The task is to find the biaxial strain in the (111) plane at which ZnO (zinc blende) has a density of 5.702 g/cm³, give or take 0.020 g/cm³. We use r2SCAN in GPAW 26.7.0 and try one setting after another. Only -1.5, 0, +1.5 and +3 % are available as settings for the runs, and any answer must be chosen from among them.

To get started, we calculate at 0 % and obtain 5.748 g/cm³.

Because the current value is too high, we need to push it the other way. Here a basic physical fact helps: stretching a crystal usually lowers its density. Following it, we choose +1.5 % and obtain 5.653 g/cm³.

Here the search ends without a match. The settings 0 % and +1.5 % sit next to each other, and the target 5.702 g/cm³ falls between their results, but both miss it by more than the tolerance allows. The nearest is 0 %, which gives 5.748 g/cm³, and drawing a straight line between the two results suggests the target would be met at about +0.7 %.